Finding the pressure that gives Ti3VSi2Ge2 (Pmmm) a chosen lattice parameter c

At what pressure does the lattice parameter c of Ti3VSi2Ge2 (Pmmm) reach 7.4412 Å, to within 0.0030 Å? We answer this with r2SCAN calculations in the unnamed code. Since calculations could be done at 0, 4, 8 and 12 GPa only, the question must be answered among these values.

Starting at 0 GPa, we find 7.4635 Å. At present the result is too high. We know that pressure usually shortens the lattice parameters, and this points towards 4 GPa. That setting gives 7.4415 Å. We have thus reached 7.4412 Å within the tolerance, and the search finishes here.